For GaInP2 (P-4m2), we look for the biaxial strain in the (001) plane at which the volume per atom comes to 22.813 Å³, allowing 0.030 Å³ either way. We use PBEsol in VASP 6.6.1 for each calculation. We can only run the calculations at the following settings: 0, +0.8, +1.6 and +2.4 %. Values in between are not available.

The first run, at 0 %, gives 22.628 Å³. Our result is too low, so we need to move the setting. We know that stretching a crystal usually gives it more volume. That points us to +1.6 %, which gives 22.980 Å³. The linear estimate from the last two runs is about +0.84 %. The closest setting we can use is +0.8 %, which gives 22.808 Å³. That is close enough to the target of 22.813 Å³, so the search stops here after three runs.